This search determines the biaxial strain in the (10-10) plane that gives GaInSb2 (P3m1) a density of 5.63 g/cm³ within 0.01 g/cm³. Each run is a PET-MAD-S 1.6 calculation in UPET. The available settings are limited to -3, -2, -1 and 0 %.

The first run, at 0 %, gives 5.56 g/cm³.

The next run uses −1 % and gives 5.63 g/cm³. It was chosen because the value so far is too low and stretching a crystal usually lowers its density. This meets the target within the tolerance. The search ends after two runs.